### Finding the pressure that gives CS2 (Cmce) the wanted median optical transition energy

We look for the pressure that gives CS2 (Cmce) a median optical transition energy of 5.26 eV, within 0.01 eV, using HSE06+D3 calculations in VASP. Keep in mind that calculations are possible at 0, 0.5, 1 and 2 GPa only.

A first calculation at 0 GPa yields 5.29 eV.

Since the starting setting was an extreme one and its result came out too high, the search can only move in one direction. Trying 1 GPa gives 5.26 eV.

The target of 5.26 eV is now met within the tolerance, and the search is complete.